The aim is the share of Mg replaced by Cd at which MgCN2 (R-3m) has a lattice parameter a of 5.6396 Å, to within 0.0200 Å. Calculations use PBEsol in VASP 6.6.1. The choice is limited to 0, 33.3, 66.7 and 100 %, since calculations are possible at these settings and at no others.

Starting at 33.3 %, the result is 5.7910 Å. The value is too high. One run gives no direction, so the next run is at 66.7 %, giving 5.9566 Å. A linear estimate puts the target at roughly 3 %, so the next run is at 0 %, the closest setting. It gives 5.6379 Å. The target is met at 0 %, with 5.6379 Å. That took three runs.